The band gap of crystals that contain oxygen and how to select by it

We want to find, among 16 crystals that contain oxygen, a crystal with a band gap of 1.9 eV, allowing 0.2 eV either way. The band gap is calculated one candidate after another with r2SCAN in VASP. We start from what earlier calculations have already established, namely the formation energy of each candidate, given in the table that follows.

```
candidate       structure  formation energy (eV/atom)
Cs2AgAuO2            C2/m                      -0.911
K6Br4O               R-3c                      -1.846
Sr2CuSO2             Immm                      -1.873
Ba2Sr2Zr3HfO12        P-1                      -3.661
TiVPb2O6           P4/mmm                      -2.341
Hf2TiO6              Immm                      -3.573
SrHfO3               Pnma                      -3.749
La2HfN2O2           P-6m2                      -2.487
CsLaPb2O6          P4/mmm                      -1.794
HfNb2O6          P4_2/mnm                      -3.135
HfCdMoO6             P312                      -2.496
CaHf2O5              Cmcm                      -3.760
TiO2             I4_1/amd                      -3.372
BaHfSnPbO6           P4mm                      -2.675
ZrHf2SnO8             R3m                      -3.259
TiPbSO2            P4/mmm                      -1.951
```

For crystals that contain oxygen, earlier results indicate that formation energy and band gap mostly run against each other. A higher formation energy tends to mean a smaller value of band gap, and we let this steer the search.

For CaHf2O5, our first candidate, the result is 5.4 eV.

Since the result is too high, we choose TiPbSO2, whose formation energy of -1.951 eV/atom is higher. The calculation gives 0.3 eV.

Joining the last two results by a straight line, we expect the target near a formation energy of -2.519 eV/atom. The closest remaining candidate is HfCdMoO6, at -2.496 eV/atom, which yields 2.5 eV.

The straight line through the two latest results meets the target at a formation energy of about -2.347 eV/atom. Among the remaining crystals TiVPb2O6, with -2.341 eV/atom, is closest, and its result is 0.0 eV.

This is too low, so we turn to a crystal with a lower formation energy: La2HfN2O2, whose formation energy is -2.487 eV/atom. It gives 1.8 eV.

With this result the search ends, since the crystal matches the target of 1.9 eV.